The task is to pick out, from 9 crystals of three elements, one with a Young's modulus of 270.93 GPa within 6.00 GPa. The candidates are calculated singly with BLYP in VASP.

The table below collects the mean nearest-neighbour distance of each candidate, taken from earlier calculations.

| candidate | structure | mean nearest-neighbour distance (Å) |
|---|---|---|
| V2FeW | Heusler | 2.613 |
| BaZrO3 | cubic perovskite | 2.317 |
| BaTiO3 | cubic perovskite | 2.208 |
| LiZnAs | half-Heusler | 2.636 |
| BaTaO3 | cubic perovskite | 2.263 |
| HfGeO4 | Cmmm | 1.984 |
| TiNbAl2 | P4/mmm | 2.870 |
| LiZnP | half-Heusler | 2.536 |
| V2FeMo | Heusler | 2.603 |

We lean on earlier results for crystals of three elements, in which a larger mean nearest-neighbour distance mostly goes together with a lower Young's modulus. Our first calculation, for V2FeMo, gives 235.52 GPa. To bring the value up to the target, we chose a crystal with a smaller mean nearest-neighbour distance, namely BaZrO3 at 2.317 Å. The result is 217.40 GPa. Contrary to the rule of thumb, BaZrO3 took us further from the target. Clearly the mean nearest-neighbour distance doesn't decide everything, and the search goes on. To bring the value up to the target, we chose a crystal with a smaller mean nearest-neighbour distance, namely HfGeO4 at 1.984 Å. The result is 271.58 GPa. This is the one we were looking for, found after three runs.